Here we look for a biaxial strain in the (010) plane that brings the volume per atom of Mg3Te2Se (Imm2) to 32.195 Å³. The tolerance is 0.060 Å³. The runs use LAK in VASP 6.6.1. The calculations can be done at 0, +0.75, +1.5 and +2.25 %. No other settings are available.

At +2.25 %, the first run gives 32.613 Å³.

The last value was too high. Since stretching a crystal usually gives it more volume, the right move is toward +1.5 %. The result there is 32.307 Å³.

The last step helped but did not reach the target. We go further, to 0 %. It gives 31.724 Å³.

Now we know the target lies between 0 % and +1.5 %. The next run is at +0.75 %. It gives 32.011 Å³.

The target of 32.195 Å³ is bracketed by +0.75 % and +1.5 %, which are neighbouring settings. Both results still fall outside the tolerance. We report +1.5 % as the closest, with 32.307 Å³. If we draw a straight line between the two results, the target sits at about +1.22 %.